The question is which of 12 crystals that contain selenium reaches a longitudinal speed of sound of 3.7 km/s, with a tolerance of 0.1 km/s. LDA calculations in VASP test one candidate at a time.

Known for all candidates is the mean atomic mass, listed here:

| candidate | structure | mean atomic mass (u) |
|---|---|---|
| ZnSe | zinc blende | 72 |
| NaMoSe3 | cubic perovskite | 71 |
| Pb5SeS4 | I4/mmm | 124 |
| Zn3HgSe4 | P-43m | 89 |
| NaVSeS | P-6m2 | 46 |
| Sn2SeS | R-3m | 87 |
| Mg2HgSeS2 | Cm | 65 |
| Cd2TeSe | P3m1 | 108 |
| Cd6SeS5 | P3m1 | 76 |
| Cd6TeSe3S2 | P3m1 | 92 |
| LiAlSe2 | R-3m | 48 |
| Y4Se3S | Pm-3m | 78 |

Among crystals that contain selenium, a higher mean atomic mass mostly goes with a lower longitudinal speed of sound, according to earlier results. The choice of candidate follows this. Calculated first, Mg2HgSeS2 gives a longitudinal speed of sound of 4.2 km/s. The result is too high. Next is Y4Se3S, whose mean atomic mass is higher at 78 u, and it gives 5.0 km/s. The result for Y4Se3S moved away from the target, against the rule of thumb, so mean atomic mass is not all that counts. The search goes on. Since the value is too high, Pb5SeS4 follows, with its higher mean atomic mass of 124 u. The result is 3.6 km/s. This crystal meets the target within the tolerance, which ends the search.